Which of the 15 crystals of three elements has an effective electron mass of 0.34 mₑ, to within 0.04 mₑ? The effective electron mass is calculated for one candidate at a time with PBE+D3 in VASP 6.6.1. Before these calculations, all structures had been relaxed with PBE+D3(BJ).

For reference, the table below lists the band gap of every candidate, taken from earlier calculations.

\begin{tabular}{lr}
\hline
candidate & band gap (eV) \\
\hline
GaInS2 (P-6m2) & 1.040 \\
InSb3S6 (R3m) & 0.431 \\
In3Se2S (Cm) & 0.468 \\
SrIF (P4/nmm) & 4.377 \\
GaIn3Se4 (P3m1) & 0.350 \\
GaIn3S4 (Pm) & 0.822 \\
Sn4Se3S5 (Cm) & 0.878 \\
Ga6Se5S (Cm) & 0.867 \\
CdPbTe2 (R3m) & 0.689 \\
Sb3As5O12 (P1) & 3.227 \\
Sb3AsO6 (P2\_1) & 2.909 \\
In4Se3S (P-6m2) & 0.381 \\
MgZnBr4 (P2/m) & 3.307 \\
Ga2TeSe (P3m1) & 0.316 \\
MgSbSe3 (R-3) & 0.864 \\
\hline
\end{tabular}

The choice of candidate is guided by earlier results for crystals of three elements: in these, the band gap and effective electron mass mostly rise together, so a larger band gap points to a larger effective electron mass.

We begin with In4Se3S, which gives 0.08 mₑ.

As the value falls short of the target, a crystal with a larger band gap is chosen next. This is Sn4Se3S5, at 0.878 eV, and the result is 0.44 mₑ.

A straight line through the last two results puts the target at a band gap of about 0.740 eV. Of the remaining candidates, CdPbTe2 comes closest (0.689 eV), and it gives 0.35 mₑ.

With this result inside the tolerance, the crystal sought has been found.